Which of the 9 crystals that contain fluorine has a band gap of 6.26 eV, to within 0.20 eV? The band gap is calculated for one candidate at a time with LAK in VASP. The geometries used here were obtained from an earlier relaxation with PBE+D3(BJ).

Below, the candidates are listed together with their mean atomic mass, which is known beforehand.

```
candidate,mean atomic mass (u)
MoAsF (P-6m2),63.29
PIF4 (P4/nmm),38.98
CuSbBr2F2 (P4mm),63.85
CuSbCl2F2 (P4mm),49.03
MoSbF (P-6m2),78.90
Ba2SnPbF8 (P4mm),62.71
TiBr2F2 (Cmmm),49.13
ZrHfF8 (P2),42.17
MoAsF (R3m),63.29
```

In earlier results for crystals that contain fluorine, crystals whose mean atomic mass is higher mostly have a band gap that is smaller. This trend steers the search.

The first candidate is MoAsF (P-6m2), with a calculated band gap of 0.00 eV.

The last result is short of the target, so the search moves to ZrHfF8, which has a lower mean atomic mass (42.17 u). It returns 6.39 eV.

That matches the target within the tolerance, and the search stops.